At which strain along [111] under uniaxial stress does the mean nearest-neighbour distance of Sn (diamond) reach 2.8040 Å within 0.0010 Å? Determined by calculations with GFN1-xTB in tblite. Only the settings -1.5, 0, +1.5 and +3 % are available for runs.

First run at 0 % gives 2.8174 Å.

It is known that stretching a crystal usually moves its atoms apart. With the value too high, this favours -1.5 %, which gives 2.8041 Å. That matches 2.8040 Å within tolerance, and the search stops here, after two runs.